At which biaxial strain in the (0001) plane does the in-plane stress of Mo2TeSe3 (P3m1) come to -1.72 GPa, within 0.30 GPa? This was determined from PBE+D3(BJ) calculations performed in VASP 6.6.1. Runs are available at -1.6, -0.8, +0.8 and +1.6 % and at no other settings.

An initial calculation at +0.8 % returned 1.58 GPa. The next setting, -1.6 %, was selected on physical grounds: the value so far was too high, and more stretching needs more tensile stress. This run gave -3.47 GPa. A linear estimate based on the last two runs places the target near -0.77 %. We therefore calculated at -0.8 %, the closest available setting, and obtained -1.68 GPa. With this value inside the tolerance, the search was concluded.

All of the runs discussed so far are collected in the following table, in the sequence in which they were performed.

\begin{tabular}{lr}
\hline
strain (\%) & in-plane stress (GPa) \\
\hline
0.8 & 1.58 \\
-1.6 & -3.47 \\
-0.8 & -1.68 \\
\hline
\end{tabular}